### Biaxial strain in the (0001) plane as a means to set the density of Al2O3 (R-3)

For Al2O3 (R-3), the density is to reach 3.91 g/cm³, within 0.01 g/cm³. The biaxial strain in the (0001) plane needed for this is found with PBEsol calculations in SIESTA. The calculations cover only the settings -4.5, -3, -1.5 and 0 %.

The first setting is 0 %. It gives 3.73 g/cm³. So far the value is too low. It is known that stretching a crystal usually lowers its density. The search therefore moves to −3 %, which gives 3.91 g/cm³. This is within the tolerance. The search ends here.